The goal is an in-plane stress of -2.2 GPa for ZnO (zinc blende), give or take 0.2 GPa. The question is what biaxial strain in the (001) plane gets there. We use WC calculations in GPAW to find out. Runs were possible at a fixed set of settings only. These were -2, -1, +1 and +2 %.

The first run is at +2 %. It gives 1.8 GPa. It is known that more stretching needs more tensile stress. With the value too high, the search turns to +1 %. The result there is 1.0 GPa. A linear estimate from the last two results points to about -3.0 %. We run the closest setting, -2 %, and get -2.1 GPa. That is within the tolerance, and the search ends.